We calculate the minimum direct gap of 10 crystals that contain silicon one by one with PBE+D3 in Quantum ESPRESSO until one reaches 1.3 eV within 0.1 eV. The calculations start from crystal structures relaxed with PBEsol.

Each candidate comes with a known mean atomic mass, collected in the table below.

| candidate | structure | mean atomic mass (u) |
|---|---|---|
| Si3N4 | Fd-3m | 20 |
| Si3GeC4 | Amm2 | 26 |
| Si2GeSnO8 | Pm | 31 |
| SiGeO4 | C2 | 27 |
| SiGe5N8 | Pm | 36 |
| SiO2 | rutile | 20 |
| SiGeO4 | P-42_1m | 27 |
| Si3PbC4 | Amm2 | 42 |
| Si3SnC4 | Amm2 | 31 |
| ZnCu2SiSe4 | I-4 | 67 |

Among crystals that contain silicon, a higher mean atomic mass mostly goes with a smaller minimum direct gap, according to earlier results. The search uses this to pick the next candidate.

We calculate SiGeO4 (C2) first and obtain 4.4 eV.

Since the result is too high, the next candidate has a higher mean atomic mass. We choose ZnCu2SiSe4 (67 u) and obtain 0.7 eV.

This is too low, so we turn to a crystal with a lower mean atomic mass: Si3PbC4, with 42 u, which gives 1.2 eV.

The value lies within the tolerance, so this is the crystal in question and no further candidates need checking.